**Search of crystals that contain zinc for a set value of effective electron mass**

This section records a search among 11 crystals that contain zinc for one with an effective electron mass of 0.248 mₑ, with a tolerance of 0.010 mₑ. Candidates are calculated one after another with PBE using VASP 6.6.1.

For each candidate, the band gap is already known from previous calculations and is tabulated below.

```
candidate,structure,band gap (eV)
MgZnW2O8,P2,3.062
MgZn3Si4N8,P1,3.265
Cs2Zn3SeN2,P6/mmm,0.331
Zn5HgTe6,P3m1,0.356
Zn5Cd2SeS6,R3m,0.676
Zn5Te2SeS2,I-4m2,0.908
CaZnSn2O6,R3,1.876
ZnIn2SiO6,R-3,1.573
ZnCd2TeSeS,Pmn2_1,0.439
ZnAlInO4,R3m,1.748
Mg2Zn3Se2S3,R3m,1.520
```

The choice is guided by earlier results for crystals that contain zinc: within that group, those with a larger band gap mostly show a larger effective electron mass.

The first candidate is Mg2Zn3Se2S3, with an effective electron mass of 0.169 mₑ. This is too low, so the next candidate has a larger band gap: ZnAlInO4, with 1.748 eV. It gives 0.247 mₑ. This crystal matches the target within the tolerance and is the one sought.